Search for Li8VO6 (R-3): at what biaxial strain in the (0001) plane is the strain normal to the plane equal to −1.45 %, within 0.10 %? Each run is a PBE calculation in SIESTA 5.4.2. Runs are available only at -2, -1, +1 and +2 %.

Starting at −1 % gives 0.68 %.

The value is too high, and a crystal that is stretched in a plane usually gets thinner across it. So +2 % comes next. It gives −1.38 %. This meets the target of −1.45 %. No further runs.